Which of 10 crystals of space group P3m1 has a volume per atom of 29.611 Å³, within a tolerance of 0.400 Å³? To answer this, the volume per atom of individual candidates is calculated in turn with PBE+D3(BJ) in GPAW 26.7.0.

Each candidate is listed below together with its mean atomic mass, which is already known.

| candidate | mean atomic mass (u) |
|---|---|
| Ta2Mo2SeS7 | 71 |
| Al3AsP2 | 36 |
| ReW3Se2S6 | 91 |
| ZrTiS4 | 45 |
| V2Mo2TeS7 | 54 |
| GePbAs2 | 107 |
| HfReMo2S8 | 68 |
| NbWTe2SeS | 107 |
| Ga3AlN4 | 37 |
| Ga2In2TeSe3 | 92 |

Among crystals of space group P3m1, a higher mean atomic mass has generally been found to accompany a larger volume per atom in earlier results. The selection of candidates is guided accordingly.

The search begins with ZrTiS4, for which the calculation gives 20.314 Å³. This value is too low, so a crystal with a higher mean atomic mass is considered next: Ga2In2TeSe3, whose mean atomic mass is 92 u. It gives 28.006 Å³. The result is below the target, which points to a crystal with a higher mean atomic mass. For GePbAs2, with a mean atomic mass of 107 u, the value obtained is 29.737 Å³. This crystal is therefore the one that was sought, and the search ends after three runs.